Calculations at the SevenNet-l3i5 level in SevenNet are used here to find, one by one, which of 8 crystals with the wurtzite structure has a maximum zone-centre phonon frequency without LO shift of 710.76 cm⁻¹, within 20.00 cm⁻¹. Earlier calculations already provide volume per atom for all candidates, summarised in this table.

```
candidate,volume per atom (Å³)
HgTe,37.01
BN,5.96
ZnO,12.42
InAs,29.55
InP,26.46
WN,11.95
InSb,36.58
InN,16.11
```

For crystals with the wurtzite structure, earlier results indicate that maximum zone-centre phonon frequency without LO shift mostly falls where volume per atom is larger. The search uses this to pick candidates. For the first candidate, InAs, the maximum zone-centre phonon frequency without LO shift comes out at 201.88 cm⁻¹. The value lies below the target. A candidate with a smaller volume per atom is needed. ZnO, at 12.42 Å³, gives 511.55 cm⁻¹. Since the result is too low, BN is chosen next for its smaller volume per atom of 5.96 Å³, and it gives 1203.33 cm⁻¹. Next, WN is chosen, since its volume per atom of 11.95 Å³ lies nearest to the 10.56 Å³ given by a straight line through the last two results. It gives 701.45 cm⁻¹. Here the result is within the tolerance around the target 710.76 cm⁻¹, so this is the crystal sought.